We look for the biaxial strain in the (001) plane at which HfTiCN (P4/mmm) has a density of 9.13 g/cm³. A result within 0.02 g/cm³ of this counts as a match. All runs use PBE in Quantum ESPRESSO. We cannot choose any setting we like here. The only ones we can run are 0, +0.75, +1.5 and +2.25 %.

As a starting point we choose 0 %, and the calculation gives 9.46 g/cm³.

At this point the result is too high. Here a basic fact helps us: stretching a crystal usually lowers its density. Following it, we choose +0.75 % for the next run and obtain 9.34 g/cm³.

A straight line through the last two runs reaches the target at about +2.06 %. The nearest setting available is +2.25 %, and it gives 9.12 g/cm³.

That result lies within the tolerance, and we can stop here. The search took three runs.